Target: a density of 5.46 g/cm³ for Cd2TeSe (P-4m2), to within 0.01 g/cm³. Variable: biaxial strain in the (001) plane. Calculations: CHGNet 0.3.0, the chgnet package. Calculations are available only at -4.5, -3, -1.5 and 0 %.

The search begins at −3 % with a result of 5.50 g/cm³. It is known that stretching a crystal usually lowers its density. As the value so far is too high, the search continued with 0 %. The result was 5.43 g/cm³. The straight line through the previous two results meets the target at roughly −1.3 %, so the next run is at −1.5 %, the closest setting available. It gives 5.46 g/cm³. This satisfies the tolerance for the target value 5.46 g/cm³, and the search ends after three runs.